The aim is to find the biaxial strain in the (0001) plane at which Ta2N (P-31m) has a strain normal to the plane of −1.113 % (within 0.100 %), using HSE06 calculations carried out with the unnamed code. At -1.5, -0.75, +0.75 and +1.5 %, and at no other setting, runs could be performed.

The search begins at −1.5 %, where the result is 1.351 %. It is known that a crystal that is stretched in a plane usually gets thinner across it. With the current value too high, +0.75 % is chosen next and yields −0.545 %. A straight line through the last two runs reaches the target at about +1.42 %. The nearest available setting is +1.5 %, which gives −1.078 %. The result meets the target of −1.113 % within the tolerance, which ends the search.